Which of 10 crystals that contain caesium has a formation energy of −1.729 eV/atom, within 0.090 eV/atom? We calculate the formation energy with PET-MAD-S 1.6+D3(BJ) in UPET 0.3.1, one candidate at a time. Here are the values of mean nearest-neighbour distance for the candidates, known from earlier calculations.

| candidate | mean nearest-neighbour distance (Å) |
|---|---|
| Cs2SnBr6 (Fm-3m) | 2.89 |
| CsKF2 (P4/mmm) | 2.85 |
| CsRb4Ca2As3 (I4/mmm) | 3.37 |
| Cs2SnCl6 (Fm-3m) | 2.72 |
| Cs2GeCl6 (Fm-3m) | 2.60 |
| Cs2SnI6 (Fm-3m) | 3.14 |
| Cs2SnF6 (Fm-3m) | 2.25 |
| CsKH2F4 (I422) | 1.59 |
| CsNa2CuSe2 (P4mm) | 2.69 |
| CsK2Bi (Heusler) | 3.74 |

Earlier results show that, for crystals that contain caesium, the formation energy is mostly higher where the mean nearest-neighbour distance is larger. This is the rule we use to pick candidates. First up is CsKH2F4. Its formation energy is −2.431 eV/atom. We are too low, which points to a crystal with a larger mean nearest-neighbour distance. With 2.25 Å, Cs2SnF6 fits, and it gives −3.040 eV/atom. Here the rule of thumb did not hold, since Cs2SnF6 moved the result away from the target. The mean nearest-neighbour distance is only part of the picture, and the search continues. We are too low, which points to a crystal with a larger mean nearest-neighbour distance. With 3.14 Å, Cs2SnI6 fits, and it gives −1.337 eV/atom. Joining the last two results with a straight line points to a mean nearest-neighbour distance of about 2.94 Å. Among the remaining crystals, Cs2SnBr6 is closest with 2.89 Å. It yields −1.655 eV/atom. With that, this crystal meets the target of −1.729 eV/atom, and no further candidates need checking.